## A target density among crystals that contain palladium

The question: which of 13 crystals that contain palladium has a density of 8.805 g/cm³, within 0.200 g/cm³? The density is calculated with AM05 in VASP, one candidate at a time. We already know the mean atomic mass of every candidate. It is listed below:

| candidate | structure | mean atomic mass (u) |
|---|---|---|
| NiPdPt4Si3 | Pm | 114 |
| Rb2PdC2 | P-3m1 | 60 |
| Ga2PdPt | P4/mmm | 110 |
| MnCoPd2 | Pmmm | 82 |
| LiPd2Pb | Heusler | 107 |
| PdRh | P4/mmm | 105 |
| TiPd | CsCl type | 77 |
| FeCo3Ni3Pd | P4mm | 64 |
| ZrPdGe | half-Heusler | 90 |
| Ag2PdO2 | Immm | 71 |
| CoPd3Te2SeS | P3m1 | 93 |
| AuPd | P4/mmm | 152 |
| In2Pd | P4/mmm | 112 |

Earlier results for crystals that contain palladium show a trend. Those with a higher mean atomic mass mostly have a higher density. We use this to guide the choice.

First candidate: MnCoPd2, with a density of 10.188 g/cm³. The last result is too high. So the next candidate has a lower mean atomic mass: Ag2PdO2, at 71 u. It gives 8.794 g/cm³. The target was 8.805 g/cm³. This crystal meets it, so the search stops here.